Screening crystals that contain iridium by longitudinal speed of sound

I look for a longitudinal speed of sound of 3.65 km/s, within 0.06 km/s, among 14 crystals that contain iridium. The calculations are done with SevenNet-l3i5 in SevenNet 0.13.0, one crystal at a time. Here is the volume per atom of each candidate, as found in earlier calculations.

| candidate | structure | volume per atom (Å³) |
|---|---|---|
| LaIrGe | I4_1md | 23.156 |
| BaSrIrO4 | I4mm | 15.131 |
| Ca2Ir2S5O | Amm2 | 18.374 |
| MnCoIr | Imma | 13.754 |
| Ni6IrRuSi6Ge2 | R3 | 12.489 |
| AlCu2Ir | Cmmm | 13.396 |
| Ir2SiGe | Pmn2_1 | 15.037 |
| AlCoCuIr | P3m1 | 13.020 |
| Mn9AgIr2N3 | P-3m1 | 12.078 |
| CoCuRhIr | P3m1 | 13.094 |
| AlCuIrRu | P4mm | 13.539 |
| IrRu | P-3m1 | 14.220 |
| NiPt2Ir2 | C2/m | 14.417 |
| Co2Ir | P-3m1 | 12.380 |

Within crystals that contain iridium, earlier results point to a trend: the volume per atom and the longitudinal speed of sound mostly move in opposite directions. I choose the next candidate with this in mind.

To begin, I calculate Ca2Ir2S5O and obtain a longitudinal speed of sound of 3.97 km/s. Since the value lies above the target, I choose a crystal with a larger volume per atom. This is LaIrGe (23.156 Å³), which gives 3.66 km/s. The result for LaIrGe is 3.66 km/s, which meets the target of 3.65 km/s after two runs.